Among 10 crystals of space group C2/m, the one with a formation energy of -2.4089 eV/atom, within 0.0900 eV/atom, was sought. The formation energy was calculated for one candidate at a time at the PBE level with the unnamed plane-wave code. Earlier calculations provide the mean nearest-neighbour distance for every candidate. These values are given below.

```
candidate	mean nearest-neighbour distance (Å)
MnCo	2.4444
La4CuPdO8	2.1572
CaLaAg4Ge4	2.7147
InAg3Bi2O6	2.1480
MnGa2FeF10	1.9148
FeCo	2.4430
HfSn3O8	2.0893
Cr3Se4	2.5474
YAl5N6	2.0474
Y2Sc2InN5	2.3044
```

Earlier results for crystals of space group C2/m show that those with a larger mean nearest-neighbour distance mostly have a higher formation energy. This trend was used to guide the choice of candidates. A value of -1.1054 eV/atom was obtained for the first candidate, YAl5N6. As the value was too high, MnGa2FeF10 was taken next because of its smaller mean nearest-neighbour distance of 1.9148 Å. A value of -2.3724 eV/atom was obtained. With this value, the crystal sought was found, and no further candidates were examined.